We wish to determine the thickness of a film with (010) faces that brings the work function of YCoC2 (Amm2) to 4.08 eV, to within 0.01 eV. The calculations are made in Quantum ESPRESSO 7.5 with PBE. In the present case, a calculation can be run at 4.5, 6.8, 9 and 11.3 Å only.

At 4.5 Å, the calculated value is 3.99 eV. With the first run at an end of the range and its result too low, the remaining candidates lie on one side. 6.8 Å is run next and gives 4.08 eV. With this result the target is met within the tolerance. In total the search required two runs.